**Computational screening of crystals that contain oxygen by density**

Using SevenNet with SevenNet-l3i5, density is calculated candidate by candidate to find which of 10 crystals that contain oxygen reaches 9.29 g/cm³ within 0.20 g/cm³.

Each candidate's mean atomic mass, available beforehand, is tabulated below.

| candidate | structure | mean atomic mass (u) |
|---|---|---|
| MgIn4CdO8 | F-43m | 51.7 |
| Zr2HfSiO8 | Pmmm | 43.1 |
| SrTa2PbO6 | Fm-3m | 75.3 |
| LiInSi2O6 | C2/c | 27.4 |
| SrRuO3 | Pnma | 47.3 |
| MgZnCd2Hg2O6 | Cm | 67.6 |
| TaSbO4 | Pmn2_1 | 61.1 |
| HfO2 | Pbcn | 70.2 |
| BaMgBO3F | P-6 | 34.2 |
| LaScAl2O6 | I-42m | 33.4 |

For crystals that contain oxygen, earlier results show that a higher mean atomic mass mostly goes with a higher density. This trend guides the choice of the next candidate. For Zr2HfSiO8, the first candidate, the calculated density is 6.00 g/cm³. Since the value is too low, SrTa2PbO6 is tried next, having a higher mean atomic mass of 75.3 u. It yields 9.19 g/cm³. Since this agrees with the target of 9.29 g/cm³, the search ends with this crystal.